A minimum direct gap of 1.6 eV, to within 0.2 eV, is sought among 11 crystals of space group R3m. One candidate at a time is calculated with PBE0@PBE in GPAW 26.7.0. Structural relaxation was carried out in advance with r2SCAN.

Known values of the mean atomic mass are given for all candidates in the following table.

| candidate | mean atomic mass (u) |
|---|---|
| B2SbP | 44 |
| Ag6SbPTe6 | 112 |
| CdHgS2 | 94 |
| HfSiC2 | 58 |
| NaCNO | 16 |
| LiCNO | 12 |
| GaInP2 | 62 |
| ZrSi3GeSnN8 | 34 |
| Al2SbP | 52 |
| AgPO3 | 37 |
| Zn3CdSe3S | 72 |

Among crystals of space group R3m, those with a higher mean atomic mass have mostly been found to have a smaller minimum direct gap. The choice is guided accordingly.

A first calculation is made for B2SbP, giving 2.9 eV.

The value exceeds the target. Next, GaInP2 is chosen for its higher mean atomic mass (62 u), and 2.1 eV is obtained.

A straight line through the last two results puts the target at a mean atomic mass of about 73 u. Of the candidates left, Zn3CdSe3S comes nearest, at 72 u. It gives 2.8 eV.

Contrary to the rule of thumb, the result for Zn3CdSe3S moved away from the target. The mean atomic mass is therefore not a sufficient guide, and the search is continued. Since the result is too high, a higher mean atomic mass is required. The candidate CdHgS2 (94 u) gives 1.7 eV.

CdHgS2 meets the target with 1.7 eV, after four runs.